We search among 14 crystals that contain zirconium for one with a formation energy of −1.4877 eV/atom. A difference of 0.1000 eV/atom is allowed. Each candidate is calculated in turn with PBEsol in VASP 6.6.1. Earlier calculations give the mean nearest-neighbour distance of each candidate. The table below lists them.

| candidate | mean nearest-neighbour distance (Å) |
|---|---|
| Zr2SiGeO8 (Pmm2) | 1.9106 |
| Zr2InCoAu (Cmmm) | 2.6576 |
| Zr4Al3C6 (P6_3/mmc) | 2.1618 |
| ZrTiV2O8 (C222) | 1.9174 |
| CaZrMn4Si4 (C2/m) | 2.4251 |
| ZrCd2 (cubic Laves) | 2.9540 |
| ZrCo2Sn (Heusler) | 2.6856 |
| SrLa2ZrO6 (P2_1/c) | 2.1877 |
| BaSrZr2O6 (R3m) | 2.2083 |
| BaSc2ZrO6 (R32) | 2.0607 |
| ZrSiGeC (P3m1) | 2.0910 |
| Zr3CN2 (P-6m2) | 2.2732 |
| Sc2ZrHf5N2 (Amm2) | 2.3523 |
| Zr3Si6Ge3N16 (P1) | 1.7740 |

Earlier results for crystals that contain zirconium show a pattern. Those with a larger mean nearest-neighbour distance mostly have a higher formation energy. We use this to choose the next candidate.

The first candidate is ZrCd2. Its formation energy comes out as −0.0568 eV/atom. Too high. We need a smaller mean nearest-neighbour distance, so we take ZrCo2Sn (2.6856 Å). It gives −0.4424 eV/atom. The straight line through the last two results reaches the target at a mean nearest-neighbour distance of about 1.9580 Å, and ZrTiV2O8 (1.9174 Å) is closest among those left. It gives −2.8309 eV/atom. Linear estimate puts the mean nearest-neighbour distance at about 2.3494 Å, so Sc2ZrHf5N2 (2.3523 Å) is next. It gives −0.8141 eV/atom. A linear estimate through the two most recent results gives a mean nearest-neighbour distance of about 2.2070 Å. Of the candidates still available, BaSrZr2O6 lies nearest at 2.2083 Å, and its result is −3.3767 eV/atom. Linear estimate puts the mean nearest-neighbour distance at about 2.3144 Å, so Zr3CN2 (2.2732 Å) is next. It gives −1.5267 eV/atom. The result is close enough to −1.4877 eV/atom, and the search stops here.